The task: find the pressure that gives Co2CuS4 (spinel) a volume per atom of 14.082 Å³, within 0.050 Å³. We calculate with PBEsol in GPAW. The runs exist for 0, 2.5, 5 and 10 GPa, and for no other settings.

At 10 GPa the calculation gives 13.680 Å³. Here pressure lowers the volume per atom. Our result is too low, so 5 GPa is the sensible next step. It yields 14.095 Å³. This is close enough. We end the search here. An interpolation gives about 5.16 GPa for exactly 14.082 Å³.